# Effect of pressure on the lattice parameter a of ZrSnS2 (R-3m)

This section determines the pressure at which ZrSnS2 (R-3m) has a lattice parameter a of 3.458 Å, within 0.002 Å, using PBEsol in VASP. For this search, the permitted settings are 0, 0.5, 1 and 2 GPa and no others.

The first run, at 0 GPa, gives 3.464 Å. Because pressure usually shortens the lattice parameters, a value that is too high calls for a move toward 0.5 GPa. The run there gives 3.455 Å. The search ends without a match. Between 0 GPa and 0.5 GPa, which are neighbours among the available settings, the target of 3.458 Å is bracketed, yet both results miss the tolerance. The nearer one belongs to 0.5 GPa (3.455 Å), and linear interpolation puts the target at about 0.33 GPa.